## Biaxial strain in the (110) plane as a means of setting the volume per atom of Rb2LaAgCl6 (Fm-3m)

We seek the biaxial strain in the (110) plane at which the volume per atom of Rb2LaAgCl6 (Fm-3m) equals 32.80 Å³ to within 0.04 Å³. The calculations use PET-MAD-S 1.6 as implemented in UPET 0.3.1. Runs are limited to -1.5, -0.75, 0, +0.75 and +1.5 %, and no intermediate settings are available.

We begin at 0 %, which gives 32.44 Å³. Physically, stretching a crystal usually gives it more volume. As the value so far is too low, the next run was made with +0.75 %, which yields 32.61 Å³. The last two results define a straight line that meets the target at about +1.59 %. At +1.5 %, the nearest setting available, the value is 32.81 Å³. This lies within the tolerance, and the search is complete after three runs in total.